Search for the pressure at which LuY2ClO4 (P4/mmm) reaches a given band gap

The search looks for the pressure that brings the band gap of LuY2ClO4 (P4/mmm) to 1.24 eV within 0.02 eV, using PBE calculations in VASP. Each run must use one of the following settings: 0, 3, 6 and 9 GPa.

At 0 GPa, the first calculation gives 1.54 eV. Result of the first run, at the edge of the range: too high. The search therefore moves to the only side left and runs 3 GPa, obtaining 1.35 eV.

Drawing a straight line through the last two runs puts the target at about 4.7 GPa. The run at 6 GPa, nearest to it, gives 1.23 eV. The result lies within the tolerance of the target, and the search stops after three runs.